Finding the biaxial strain in the (0001) plane that gives AlGaSbAs (P3m1) a target band gap

At which biaxial strain in the (0001) plane does the band gap of AlGaSbAs (P3m1) reach 0.212 eV, within 0.010 eV? Answered by PBEsol calculations in GPAW. The settings are limited to -2, -1, 0, +1 and +2 %.

Start at 0 %, giving 0.284 eV.

Above target, direction unknown. Second run at +2 %: 0.147 eV.

The last two points, joined by a straight line, give about +1.1 %. Closest available is +1 %, giving 0.214 eV.

That meets the target of 0.212 eV within tolerance after three runs. Search complete.